Target effective hole mass: a search among crystals that contain tantalum

The question is which of 12 crystals that contain tantalum has an effective hole mass of 1.80 mₑ, within 0.06 mₑ. We calculate the effective hole mass one candidate at a time with r2SCAN in VASP. Here is the minimum direct gap of each candidate, taken from earlier calculations:

| candidate | minimum direct gap (eV) |
|---|---|
| ScTaSn2O6 (Fm-3m) | 2.2 |
| ScTaO4 (P-4m2) | 3.4 |
| Ta3NbN4 (C2) | 0.9 |
| TaAgO3 (R-3c) | 2.3 |
| TaPb2BiO6 (R-3) | 2.3 |
| Y2TaNbO8 (C2) | 4.4 |
| Ta3N5 (Imm2) | 1.8 |
| TaSeN (C2/m) | 1.0 |
| TaCu3Se2S2 (Cmm2) | 2.3 |
| TaInPt (half-Heusler) | 1.2 |
| TaRuAs (half-Heusler) | 1.3 |
| LiTaO2 (P6_3/mmc) | 2.1 |

Among crystals that contain tantalum, those with a larger minimum direct gap mostly have a larger effective hole mass as well, judging by earlier results. That shapes which candidate we try.

1. For the first candidate, TaPb2BiO6, the effective hole mass is 0.50 mₑ.
2. The result is below target, so a larger minimum direct gap is called for. Y2TaNbO8 has 4.4 eV and comes out at 1.82 mₑ.

The search is done, since this crystal is the match. Total: two runs.